The search seeks, among 12 crystals of space group P3m1, one with a minimum optical phonon frequency of 131.2 cm⁻¹ to within 4.0 cm⁻¹, calculating each candidate in turn with PET-OMat-S in UPET 0.3.1.

From earlier calculations, the candidates have the following mean nearest-neighbour distances.

```
candidate   mean nearest-neighbour distance (Å)
GaBSbP3                                   2.209
TiSiSnC                                   2.108
VGe2B                                     2.218
NiPtGe                                    2.427
MgZnO2                                    1.997
Ga2CS                                     2.089
CaZnCd2O4                                 2.141
Ga2InAs2P                                 2.491
TiCuAg2                                   2.738
FeCo3Pt2                                  2.526
Zr3Hf2NbN6                                2.265
Co3IrRu3                                  2.550
```

In earlier results for crystals of space group P3m1, those with a larger mean nearest-neighbour distance mostly showed a lower minimum optical phonon frequency. Candidates are chosen with this in mind. For Co3IrRu3, the first candidate, the minimum optical phonon frequency comes out as 29.8 cm⁻¹. To raise the result, MgZnO2, with a smaller mean nearest-neighbour distance of 1.997 Å, is calculated next: 131.7 cm⁻¹. This crystal meets the criterion, and the search concludes after two runs.